**Electron affinity among films that contain aluminium**

Among 12 films that contain aluminium, find one with an electron affinity of 4.24 eV to within 0.06 eV. Each candidate needs its own r2SCAN calculation in the unnamed code.

Earlier calculations give the band gap of each candidate. They are listed below.

| candidate | crystal structure | film | band gap (eV) |
|---|---|---|---|
| AlInP2(11-20) | P3m1 | 10.0 Å | 1.802 |
| Al5As3P2(11-20) | R3m | 4.0 Å | 2.466 |
| AlInBAs3(100) | Imm2 | 7.6 Å | 0.215 |
| AlGaO3(11-20) | R-3 | 9.9 Å | 3.031 |
| AlGaAsN(11-20) | P3m1 | 8.8 Å | 0.827 |
| Al2In2P3N(11-20) | P3m1 | 5.8 Å | 1.343 |
| YAlInN3(11-20) | P3m1 | 6.5 Å | 0.252 |
| Cs3AlF6(110) | Fm-3m | 13.0 Å | 5.885 |
| AlGa4As5(11-20) | R3m | 4.0 Å | 1.976 |
| AlGa2P2N(010) | – | 12 Å, N at the surface | 0.164 |
| ScAlIn2N4(010) | Cm | 3.4 Å | 2.050 |
| Al4SiC2(11-20) | – | 7 Å, Si at the surface | 0.490 |

Earlier results for films that contain aluminium show a pattern. Those with a larger band gap mostly have a smaller electron affinity. This guides our choice.

We begin with Al5As3P2(11-20). It gives 3.62 eV. This is below the target. Next comes Al2In2P3N(11-20), whose band gap is smaller: 1.343 eV. It gives 4.22 eV. That is the crystal we wanted. It took two runs.